# A search among crystals of space group P6_3/mmc for a given maximum atomic spin moment

This page tracks a search through 12 crystals of space group P6_3/mmc for a maximum atomic spin moment of 1.12 μB within 0.08 μB, with each candidate calculated separately in the unnamed code at the PBE level. Below is the volume per atom of every candidate as obtained in earlier calculations.

\begin{tabular}{lr}
\hline
candidate & volume per atom (Å³) \\
\hline
SrVS3 & 21.0 \\
LiErTa & 21.0 \\
YCoO3 & 12.3 \\
Co3Mo & 11.5 \\
BaVS3 & 22.4 \\
CsCoCl3 & 28.2 \\
VPbS3 & 20.6 \\
Ba3NaRu2O9 & 14.8 \\
ScFe2 & 14.0 \\
KBa3Ru2O9 & 17.0 \\
Nd & 34.8 \\
Pr2Ni2I & 25.6 \\
\hline
\end{tabular}

For crystals of space group P6_3/mmc, earlier results suggest that the volume per atom and the maximum atomic spin moment mostly rise together, so those with a larger volume per atom tend to have a larger maximum atomic spin moment. This guides the choice.

1. Starting with Pr2Ni2I, the maximum atomic spin moment is 2.28 μB.
2. That is too high, so a crystal with a smaller volume per atom is next: KBa3Ru2O9, whose volume per atom is 17.0 Å³. It gives 1.09 μB.

With this result the search is complete, as this crystal is the one we set out to find.